## Finding a target Fermi velocity within crystals of the CdI2 type

Among 14 crystals of the CdI2 type, we look for a Fermi velocity of 2.992 ×10⁵ m/s, allowing a tolerance of 0.100 ×10⁵ m/s. The Fermi velocity is computed with LDA in FLEUR MaX-R8.1, one candidate at a time. All structures used here were relaxed beforehand with r2SCAN+D3(BJ).

Each candidate's mean atomic mass is available beforehand and is shown below.

| candidate | mean atomic mass (u) |
|---|---|
| PtTe2 | 150.09 |
| CoO2 | 30.31 |
| TaS2 | 81.69 |
| TaO2 | 70.98 |
| PdSe2 | 88.12 |
| TiS2 | 37.33 |
| SnTe2 | 124.64 |
| TiTe2 | 101.02 |
| NiSe2 | 72.21 |
| VTe2 | 102.05 |
| HfTe2 | 144.56 |
| VSe2 | 69.63 |
| ZrTe2 | 115.47 |
| PtSe2 | 117.67 |

Among crystals of the CdI2 type, a higher mean atomic mass has mostly gone together with a higher Fermi velocity in earlier results, and the choice of candidates is guided by this.

The search begins with TaS2. Its Fermi velocity is 5.103 ×10⁵ m/s. With the result above the target, we continue with TiS2, whose mean atomic mass is lower at 37.33 u. It gives 2.881 ×10⁵ m/s. With the result below the target, we continue with VSe2, whose mean atomic mass is higher at 69.63 u. It gives 2.970 ×10⁵ m/s. The search thus ends with this crystal, which meets the target within the tolerance.